# Locating a crystal with a specified minimum optical phonon frequency among crystals of space group R3m

This workflow searches 15 crystals of space group R3m for a minimum optical phonon frequency of 46.35 cm⁻¹, accepting results within 5.00 cm⁻¹. Each candidate is calculated in turn with PET-MAD-S 1.6 in UPET 0.3.1.

The candidates and their bulk modulus, as found in earlier calculations, are as follows.

| candidate | bulk modulus (GPa) |
|---|---|
| SrLi4TeC | 32.55 |
| Cd4Hg3Te6Se | 39.33 |
| Be4CdSe2S3 | 76.25 |
| Al5As2P2N | 86.39 |
| BaSbH | 27.41 |
| AlGa3TlP5 | 74.04 |
| Y4GaN5 | 118.62 |
| ZrMoCN | 264.06 |
| ZnCd3Te3Se | 41.48 |
| TiNbSiC | 172.48 |
| Mg2Cd2HgS5 | 58.05 |
| Cd2SnPb2S5 | 63.44 |
| Ti2MoSi2C5 | 190.77 |
| ZrSi4GeN8 | 254.46 |
| NbSi3C4 | 203.68 |

The choice of candidate is guided by earlier results for crystals of space group R3m: in these, the bulk modulus and minimum optical phonon frequency mostly rise together, so a higher bulk modulus points to a higher minimum optical phonon frequency. The first candidate is Cd4Hg3Te6Se, with a calculated minimum optical phonon frequency of 12.13 cm⁻¹. As the value falls short of the target, a crystal with a higher bulk modulus is chosen next. This is Be4CdSe2S3, at 76.25 GPa, and the result is 45.75 cm⁻¹. As this falls within the tolerance, the search ends with this crystal after two runs.